# Finding the pressure that gives AlAgTe2 (I-42d) a target minimum direct gap

Calculations with HSE06 in VASP 6.6.1 are used to find out at which pressure the minimum direct gap of AlAgTe2 (I-42d) equals 2.324 eV, to within 0.020 eV. No run can be made at settings other than 0, 1.5, 3 and 4.5 GPa.

The first run, at 0 GPa, gives 2.074 eV. With the first run at the edge of the available settings already too low, the search can only continue in one direction. It proceeds to 3 GPa, where the result is 2.312 eV. This result is within the tolerance, so the search ends here.